# Screening of films that contain gallium for a target band gap

Among 9 films that contain gallium, one with a band gap of 0.4 eV, within 0.1 eV, was sought. The band gap was calculated for one candidate at a time with GPAW at the PBE level. For each candidate, the mean nearest-neighbour distance was determined in earlier calculations. These values are listed in the following table.

```
candidate       crystal structure                    film  mean nearest-neighbour distance (Å)
Ga3Sb2As(100)                Imm2                   6.4 Å                               2.5598
GaAlP2(11-20)                P3m1                   7.7 Å                               2.3491
Ga3SbAs2(010)                Imm2                  18.8 Å                               2.5262
YGa2(11-20)                     –  8 Å, Ga at the surface                               2.7294
CsGaS2(001)                  C2/c                   5.5 Å                               2.5570
Al2GaAsP2(010)               Imm2                   5.9 Å                               2.3847
GaSb(100)                   I-4m2                  16.6 Å                               2.8514
GaInS3(10-10)                 R32                   5.6 Å                               2.3245
GaCuTeSe(010)                  Cc                   8.3 Å                               2.4514
```

Among films that contain gallium, a larger mean nearest-neighbour distance has mostly been found together with a smaller band gap in earlier results. The choice of the next candidate is guided by this.

A first calculation for GaSb(100) gave 0.0 eV.

A result below the target was obtained, so YGa2(11-20) was selected, having a smaller mean nearest-neighbour distance of 2.7294 Å. The calculation gave 0.0 eV.

Since the last result was too low, a candidate with a smaller mean nearest-neighbour distance was taken. For Ga3Sb2As(100) (2.5598 Å), 0.2 eV was obtained.

A linear estimate from the last two results indicated a mean nearest-neighbour distance of about 2.3902 Å. The nearest remaining candidate, Al2GaAsP2(010) (2.3847 Å), yielded 0.3 eV.

This crystal is therefore the one that was sought, and the search is ended.